Which of 9 crystals of two elements has a shear modulus of 109.1 GPa, within 1.0 GPa? I calculate the shear modulus with PBE in VASP 6.6.1, one candidate at a time.

The following table lists the volume per atom for every candidate, as known from earlier calculations.

```
candidate     structure  volume per atom (Å³)
Na3Li             Fm-3m                 32.26
HfCu          CsCl type                 16.96
TaAs          rock salt                 18.30
AlSb        zinc blende                 30.26
CaTe          rock salt                 32.75
Mg2Si      antifluorite                 21.44
CdSb2            Pna2_1                 37.15
CoPt             P4/mmm                 13.49
TaAs              P-62m                 20.28
```

Among crystals of two elements, a larger volume per atom mostly goes with a lower shear modulus, as earlier results show. This tells me which candidate to try.

I begin the search with TaAs (rock salt) and obtain a shear modulus of 42.8 GPa. The value falls short of the target, so I move to CoPt, whose volume per atom of 13.49 Å³ is smaller. The calculation gives 108.8 GPa. This candidate is the one I wanted, found after two runs.